Task: find the share of Sc replaced by Mn that gives ScS (rock salt) a maximum atomic spin moment of 4.36 μB, within 0.01 μB. The answer comes from HSE06 calculations done in VASP. Relaxation of the structures was done earlier, using r2SCAN. Runs can only be done at 25, 50, 75 and 100 %.

The first run, at 75 %, gives 4.47 μB.

The value lies above the target. Since the direction is not yet known, a second run follows at 25 %. It gives 4.36 μB.

That meets the target within the tolerance, so the search finishes with two runs.